Using PET-OMAD-S in UPET, we look for the share of Li replaced by Cs that brings the density of LiF (rock salt) to 4.157 g/cm³, within 0.100 g/cm³. Only the settings 0, 25, 50, 75 and 100 % are available for runs.

A first calculation at 25 % yields 2.922 g/cm³. That falls short of the target. To find out which way to go, we add a run at 50 %, and it gives 3.570 g/cm³. The linear estimate based on the last two results is about 73 %, so the next run is at 75 %, the nearest available setting. It gives 4.196 g/cm³. That is within the tolerance, and the search is complete.